**Finding a crystal with a chosen minimum direct gap among crystals that contain nitrogen**

Among 10 crystals that contain nitrogen, we seek one whose minimum direct gap equals 2.05 eV within 0.10 eV, evaluating the candidates one after another with LDA in VASP. The crystal structures used here had been relaxed beforehand with a different method, PBEsol.

For each candidate, the mean atomic mass is already available, as shown in the following table.

\begin{tabular}{lr}
\hline
candidate & mean atomic mass (u) \\
\hline
Y3AlN4 (R-3m) & 44 \\
NaPN2 (I-42d) & 20 \\
Sc2Ga5InN8 (P-42m) & 42 \\
Y2Sc2InN5 (Immm) & 45 \\
Si5GeN8 (I-4) & 23 \\
TiSi2Ge3N8 (Pm) & 31 \\
Y2Al2InN5 (R3m) & 42 \\
ZnTeH4N2 (P2\_1) & 28 \\
Sc2AlN3 (C2/c) & 26 \\
HfSi2Ge3N8 (Pm) & 40 \\
\hline
\end{tabular}

For crystals that contain nitrogen, earlier results indicate that the minimum direct gap is mostly smaller where the mean atomic mass is higher, and the search made use of this.

Starting with HfSi2Ge3N8, the calculated minimum direct gap is 2.44 eV. With the result too high, the search moves to Sc2Ga5InN8, whose mean atomic mass of 42 u is higher, and obtains 2.09 eV. This is the crystal that was sought, and the search ends here.